## Finding the strain along [100] under uniaxial stress that gives BiS2 (C2/m) a target volume per atom

For BiS2 (C2/m), find the strain along [100] under uniaxial stress that gives a volume per atom of 23.185 Å³, within 0.006 Å³. Method MACE-MPA-0+D3(BJ), program MACE 0.3.16. Runs are possible only at -1.6, -0.8, 0, +0.8 and +1.6 %.

At -0.8 % the result is 23.090 Å³.

Value too low. Because stretching a crystal usually gives it more volume, the search moves to 0 %. Result: 23.122 Å³.

By a linear estimate the target lies at about +1.57 %. Next run at +1.6 %, the nearest setting: 23.188 Å³.

The target of 23.185 Å³ is met within tolerance, so the search stops here.

The runs described above are listed below in the order they were made.

```
strain (%)  volume per atom (Å³)
-0.8                      23.090
0                         23.122
1.6                       23.188
```